Search for the biaxial strain in the (0001) plane that gives TiS2 (CdI2 type) the wanted maximum zone-centre phonon frequency without LO shift

For TiS2 (CdI2 type), the biaxial strain in the (0001) plane was sought at which the calculated maximum zone-centre phonon frequency without LO shift equals 407.6 cm⁻¹ within 3.0 cm⁻¹. All runs used PBE+D3(BJ) in GPAW. Only the settings -3, 0, +1.5 and +3 % were accessible in the calculations.

The search begins at +3 %, where the result is 353.4 cm⁻¹.

At the outermost setting the value already fell short of the target, which leaves settings on one side only. Of these, +1.5 % is run next, with a result of 368.6 cm⁻¹.

The linear estimate based on the last two runs is about -2.3 %. Running at the nearest available setting, -3 %, yields 406.0 cm⁻¹.

Since this is within the tolerance, no further runs are needed, and the search is complete after three runs.

The table below collects every run from the preceding text, in the order of execution.

```
strain (%)  max. phonon at Γ, no LO shift (cm⁻¹)
3                                          353.4
1.5                                        368.6
-3                                         406.0
```